**Selecting from crystals that contain iridium by longitudinal speed of sound**

Which of 11 crystals that contain iridium has a longitudinal speed of sound within 0.1 km/s of 3.6 km/s? Candidates are calculated one by one with PET-OMat-S in UPET. For each candidate, the volume per atom from earlier calculations is given below.

\begin{tabular}{lr}
\hline
candidate & volume per atom (Å³) \\
\hline
PdIr3 (Cu3Au type) & 14.67 \\
MnIr3N (Pm-3m) & 13.64 \\
CuAgIr (P3m1) & 14.63 \\
ZrNi2IrSi4 (Pm) & 14.30 \\
CuPtIr (half-Heusler) & 15.77 \\
CoNi2Cu4Ir (Pc) & 11.86 \\
KIrS2 (P-3m1) & 20.77 \\
AuIrSe2 (R-3m) & 22.98 \\
IrGeP (Pmn2\_1) & 16.25 \\
HfCoIrSi2 (Cmme) & 14.54 \\
Co2IrRu (P4/mmm) & 12.39 \\
\hline
\end{tabular}

The candidates are crystals that contain iridium. For such crystals that contain iridium, earlier results link a larger volume per atom with a lower longitudinal speed of sound in most cases. The choice relies on this link.

The search starts with IrGeP, which gives 5.4 km/s. Since the value is above the target, a crystal with a larger volume per atom is chosen next. This is AuIrSe2 (22.98 Å³), which gives 3.6 km/s. This crystal is the one that was looked for, and the search ends here.